Among 10 crystals of three elements, the aim is to find a crystal with a formation energy of -1.50 eV/atom, within 0.06 eV/atom. The calculations use PBEsol in VASP 6.6.1 and treat one candidate at a time.

For each candidate, the mean nearest-neighbour distance is already known from earlier calculations and is given below.

| candidate | mean nearest-neighbour distance (Å) |
|---|---|
| ZrCuPb2 (P4/nmm) | 2.86 |
| Zn3BiP (Pmm2) | 2.51 |
| TaCuS3 (Amm2) | 2.33 |
| AlBiO4 (P6_3mc) | 1.77 |
| HfNb6N7 (R-3m) | 2.19 |
| Ru3SiO8 (Immm) | 1.85 |
| CrCoO4 (Pnma) | 1.71 |
| Hf4SnO10 (C2/m) | 2.17 |
| Al3As2P (P3m1) | 2.41 |
| Si5SnN8 (F-43m) | 1.86 |

The search is guided by earlier results for crystals of three elements, in which those with a larger mean nearest-neighbour distance mostly also have a higher formation energy.

Starting with Zn3BiP, the calculation gives 0.09 eV/atom. This is too high, so a crystal with a smaller mean nearest-neighbour distance is next: Si5SnN8, whose mean nearest-neighbour distance is 1.86 Å. It gives -0.91 eV/atom. The result is too high. Turning to a smaller mean nearest-neighbour distance, the next candidate is CrCoO4 (1.71 Å), which gives -1.48 eV/atom. This is the crystal sought, since its result meets the target of -1.50 eV/atom.